Which of 9 crystals that contain ruthenium had a minimum direct gap of 2.60 eV, within 0.09 eV? We calculated one candidate after another with r2SCAN+rVV10 in VASP. The table below lists the mean nearest-neighbour distance of each candidate from earlier calculations.

\begin{tabular}{lrr}
\hline
candidate & structure & mean nearest-neighbour distance (Å) \\
\hline
RuO4 & C2/c & 1.69 \\
HfAlIrRu & F-43m & 2.70 \\
RuAs2 & Pnnm & 2.45 \\
RuSb2 & Pnnm & 2.64 \\
RuP2 & Pnnm & 2.27 \\
Ru2SiGe & P2\_1 & 2.41 \\
RuO4 & P-43n & 1.68 \\
RuSe2 & Pa-3 & 2.48 \\
Ru4Si3Ge & R3 & 2.40 \\
\hline
\end{tabular}

Earlier results for crystals that contain ruthenium showed that those with a larger mean nearest-neighbour distance mostly had a smaller minimum direct gap, and this guided the choice.

The minimum direct gap of RuSe2, the first candidate, was 0.77 eV. To bring the value up, we picked RuO4 (C2/c), with a smaller mean nearest-neighbour distance of 1.69 Å, and obtained 2.61 eV. It met the target of 2.60 eV, so no further crystals were examined.